We search 12 crystals that contain zirconium for a density of 10.99 g/cm³, within 0.20 g/cm³, calculating one candidate after another with PW91 as implemented in SIESTA 5.4.2. For guidance, the table below gives the known mean atomic mass of every candidate.

\begin{tabular}{lrr}
\hline
candidate & structure & mean atomic mass (u) \\
\hline
ZrAl3 & Cu3Au type & 43.04 \\
Sr2ZrTiO6 & P4/mmm & 41.03 \\
ZrTiGe2 & Pmn2\_1 & 71.09 \\
ZrHf2CN2 & Imm2 & 81.37 \\
ZrHfO4 & Cmmm & 55.62 \\
LaZrCoAu & Amm2 & 121.51 \\
ZrTiO4 & I4\_1/a & 33.85 \\
ZrHfC2 & R-3m & 73.43 \\
BaZrO3 & cubic perovskite & 55.31 \\
ZrN & rock salt & 52.62 \\
ZrTiO4 & Cmmm & 33.85 \\
ZrTaAlC3 & C2/c & 55.86 \\
\hline
\end{tabular}

The choice is guided by earlier results for crystals that contain zirconium: those whose mean atomic mass is higher mostly have a density that is higher.

Starting with ZrHfC2, the calculation gives 9.48 g/cm³.

The last result is too low, which points to a crystal with a higher mean atomic mass. For ZrHf2CN2, with 81.37 u, we get 11.05 g/cm³.

It therefore matches the target of 10.99 g/cm³, and the search is complete.